Which of 12 crystals of space group R-3 that contain oxygen has a band gap of 2.678 eV, within 0.100 eV? The band gap is calculated with HSEsol in the unnamed code, one candidate at a time. The crystal structures had been relaxed beforehand with PBEsol.

For every candidate the mean atomic mass is known beforehand. It is given below.

| candidate | mean atomic mass (u) |
|---|---|
| Sc2O3 | 28 |
| Ga2O3 | 37 |
| In2O3 | 56 |
| CdTiO3 | 42 |
| Ba2TaBiO6 | 76 |
| Al2O3 | 20 |
| TiZnO3 | 32 |
| WTeO6 | 51 |
| ScGaO3 | 33 |
| MgTiO3 | 24 |
| CaTiO3 | 27 |
| ScGa3O6 | 35 |

In earlier results for crystals of space group R-3 that contain oxygen, the band gap is mostly smaller where the mean atomic mass is higher. This was taken as a guide for the search among crystals of space group R-3 that contain oxygen.

Starting with WTeO6, a band gap of 3.206 eV is obtained. This is too high, so a crystal with a higher mean atomic mass is taken next: In2O3, with 56 u. It gives 2.635 eV. With this result the search ends, since this crystal is the one being looked for.